### CaH2O2 (P-3m1): setting the ionisation energy by number of layers

For CaH2O2 (P-3m1), the question is which number of layers gives an ionisation energy of 4.826 eV, to within 0.005 eV. It is answered with vdW-DF-cx calculations in SIESTA 5.4.2. Runs can be performed only at 1, 2, 3 and 4 layers.

The search starts at 1 layer, which gives 4.957 eV.

The first run used a setting at one end of the available range, and its value was too high. Only settings on one side therefore remain, and the next is 3 layers, which gives 4.837 eV.

That moved towards the target but fell short. Going further, to 4 layers, gives 4.824 eV.

That meets the target of 4.826 eV within the tolerance, and the search stops after three runs.